### Lattice parameter a of TiPbSO2 (P4/mmm) as a function of pressure

Which pressure brings the lattice parameter a of TiPbSO2 (P4/mmm) to 3.9333 Å? We accept results within 0.0030 Å. Each run is done with Quantum ESPRESSO at the PBE level. The list of possible settings is fixed: 0, 2.5, 5 and 7.5 GPa. Runs at other settings are not possible.

The first run, at 2.5 GPa, gives 3.9487 Å. The search stands at a value that is too high. It is known that pressure usually shortens the lattice parameters. Following that, the next setting is 5 GPa. It gives 3.9315 Å. That is within the tolerance of the target. The search ends here. An interpolation between runs places the exact value of 3.9333 Å at about 4.74 GPa.